In6As4PN (Pmm2): adjusting biaxial strain in the (001) plane to reach a given density

The task in this entry is to find the biaxial strain in the (001) plane at which the density of In6As4PN (Pmm2) comes to 5.740 g/cm³, with a tolerance of 0.010 g/cm³. I use PBEsol in VASP. For this question I am restricted to runs at -2.4, -1.2, 0, +1.2 and +2.4 %.

A first calculation at 0 % yields 5.677 g/cm³.

The value so far is too low. Since stretching a crystal usually lowers its density, I move to -1.2 %, which gives 5.734 g/cm³. This meets the target of 5.740 g/cm³ within the tolerance, so no further run is needed.